The question here is at which biaxial strain in the (001) plane the volume per atom of SiGe (Cm) reaches 23.94 Å³, within 0.07 Å³. I answered it with GFN1-xTB calculations in tblite. I should say that runs are possible at 0, +1, +2 and +3 % and at nothing in between.

The first run, at 0 %, gave 23.09 Å³. Up to now the value is too low. It is known that stretching a crystal usually gives it more volume. Following that, the search moves on to +1 %, where the result is 23.41 Å³. A linear estimate from the last two runs gives about +2.7 %. The next run was therefore at +3 %, the nearest available setting, with a result of 24.08 Å³. The target is between what +1 % and +3 % gave, so I chose +2 % in between. That gave 23.73 Å³. So no available setting works here. The results for the neighbouring settings +2 % and +3 % bracket 23.94 Å³, but both miss the tolerance. +3 % is the closer one, giving 24.08 Å³. If we join the two results with a straight line, it reaches 23.94 Å³ at about +2.6 %.